Worked example: the share of La replaced by Ce at which LaIr3 (R-3m) reaches a given density

Here the share of La replaced by Ce is varied until the density of LaIr3 (R-3m) lies within 0.03 g/cm³ of 15.81 g/cm³. Every run uses PET-OMat-S and the program UPET 0.3.1. We are restricted to the settings 0, 33.3, 66.7 and 100 %, since runs are possible at these and at no others.

We begin at 66.7 % and obtain 16.24 g/cm³. We are above the target, but with only one point we cannot say which way to move. A run at 33.3 % gives 16.03 g/cm³. Since the last step helped without reaching the target, we carry on to 0 % and find 15.80 g/cm³. The value is now close enough to 15.81 g/cm³, and no further runs are needed. To hit 15.81 g/cm³ exactly, interpolation between the runs points to a setting of about 1.4 %.